The aim is to identify which of 10 crystals of space group Amm2 has a Young's modulus of 138 GPa within 6 GPa. Candidates are calculated one after another with PET-OMat-S in UPET. The following table lists the mean nearest-neighbour distance of every candidate, as known from earlier calculations.

```
candidate   mean nearest-neighbour distance (Å)
FeCoNi6B4                                  2.12
HfWSi4                                     2.57
TiWSi4                                     2.54
In7Au4Bi                                   2.88
GdScSi2                                    2.67
TiTaNb2Rh4                                 2.67
W3MoSi7Ge                                  2.61
ZrWSi4                                     2.57
Fe3CoNi4B4                                 2.12
Zr2VPd3Si3                                 2.53
```

Earlier results for crystals of space group Amm2 show that those with a larger mean nearest-neighbour distance mostly have a lower Young's modulus. This is used to guide the choice of candidates.

The search starts with Zr2VPd3Si3, which gives 183 GPa. A larger mean nearest-neighbour distance is sought in the next candidate because the last result lies above the target. This leads to GdScSi2, with 2.67 Å, which gives 136 GPa. The target is thereby met within the tolerance, and this crystal is taken as the one looked for.